Screening crystals that contain caesium for a wanted minimum direct gap

Among 11 crystals that contain caesium, which one has a minimum direct gap of 3.45 eV, within 0.40 eV? We calculate the minimum direct gap one candidate at a time with GLLB-SC in GPAW. The geometries used here come from an earlier relaxation with PBEsol.

For every candidate the mean atomic mass is already known, and here it is:

| candidate | structure | mean atomic mass (u) |
|---|---|---|
| CsKHfF6 | P3m1 | 52 |
| CsAuO2 | Cmcm | 90 |
| CsCaF3 | cubic perovskite | 46 |
| Cs2TeI6 | Fm-3m | 128 |
| Cs2NaYBr6 | Fm-3m | 86 |
| CsO | Immm | 74 |
| Cs3Bi | Fm-3m | 152 |
| Cs2CdS2O6 | R-3m | 49 |
| CsNaPb2Br6 | P4/mmm | 105 |
| Cs2ZrI6 | Fm-3m | 124 |
| CsAlO2 | Fd-3m | 48 |

We lean on earlier results for crystals that contain caesium here, which show that those with a higher mean atomic mass mostly have a smaller minimum direct gap.

Beginning with CsNaPb2Br6, we get a minimum direct gap of 2.75 eV. Since that is too low, CsAuO2, with a lower mean atomic mass of 90 u, is next. Result: 3.20 eV. With that result, close to 3.45 eV, this crystal is the one the search was looking for.